We ask at which biaxial strain in the (001) plane the maximum zone-centre phonon frequency without LO shift of LaIrSi3 (I4mm) reaches 386.5 cm⁻¹, within 0.6 cm⁻¹. r2SCAN calculations in the unnamed code answer this. Calculations are available only at -3, -2, -1 and 0 %.

We start at -3 %. This gives 390.4 cm⁻¹. The search began at an end of the available settings. That result exceeds the target. The next candidate is -1 %, on the only side left. It yields 382.4 cm⁻¹.

The last two runs suggest, by a straight line, about -2.0 %. The closest setting we can use is -2 %. It yields 386.1 cm⁻¹. This is within the tolerance of the target, so the search stops.